Looking through films that contain oxygen for a target ionisation energy

This search goes through 12 films that contain oxygen, calculating one ionisation energy at a time with WC in SIESTA, until one comes within 0.100 eV of 6.409 eV.

Earlier calculations give the mean nearest-neighbour distance for every candidate, as shown in the following table.

```
candidate       crystal structure                     film  mean nearest-neighbour distance (Å)
LaBO3(010)                      –    8 Å, O at the surface                                 1.58
PbCO3(010)                   Pnma                    7.7 Å                                 1.53
La4Y2O9(100)                 C2/m                   13.5 Å                                 2.28
LiAlO2(001)              P4_12_12                    9.4 Å                                 1.78
Mg3Ge2O5(001)                   –  10 Å, Ge at the surface                                 2.08
LiCuO2(100)                  C2/m                   12.5 Å                                 1.90
Mg5ZnO6(100)                    –  13 Å, Mg at the surface                                 2.11
In2O3(0001)                  R-3c                    7.3 Å                                 2.09
Y3AlO6(0001)                    –  10 Å, Al at the surface                                 2.05
HfTiO4(100)                 I-4m2                    3.9 Å                                 1.89
LaOF(11-20)                  R-3m                    6.0 Å                                 2.39
La3B3S2O7(010)                  –    8 Å, S at the surface                                 1.64
```

We can narrow the search with a trend seen in earlier results for films that contain oxygen: those with a larger mean nearest-neighbour distance mostly have a lower ionisation energy.

1. We begin with Mg3Ge2O5(001). Its ionisation energy comes out as 5.007 eV.
2. That is too low. Moving to a smaller mean nearest-neighbour distance, we take LiAlO2(001), whose mean nearest-neighbour distance is 1.78 Å. Its result is 6.359 eV.

The search ends here, as this crystal matches what we were looking for.